The question was which thickness of a film with (110) faces gave KCl (rock salt) a band gap of 5.548 eV, within 0.006 eV. It was answered with calculations using HSE06 in VASP. Before these calculations, the structures had been relaxed with PBE. Calculations could be carried out only at 6.8, 11.3, 15.8 and 20.3 Å.

A first calculation was made at 11.3 Å. The result was 5.498 eV. As the value fell short of the target and one run could not show the direction, a second run was made at 20.3 Å. It returned 5.564 eV. Because the target lay between the results for 11.3 Å and 20.3 Å, the search continued at 15.8 Å. This gave 5.548 eV. This met the tolerance, and no further runs were needed. In total, three runs were made.